### Adjusting pressure to obtain a given volume per atom for AlAg (Cmmm)

At which pressure does the volume per atom of AlAg (Cmmm) reach 16.09 Å³, within 0.07 Å³? Calculations with PBEsol in VASP 6.6.1 are used to answer this. Calculations are available at 0, 2.5, 5 and 10 GPa and at no other settings.

At 0 GPa, the starting point, the result is 16.51 Å³. So far the result is too high. It is known that pressure lowers the volume per atom, and this points the search toward 2.5 GPa. The value there is 16.13 Å³. Here the result agrees with the target of 16.09 Å³ to within the tolerance, and the search closes after two runs.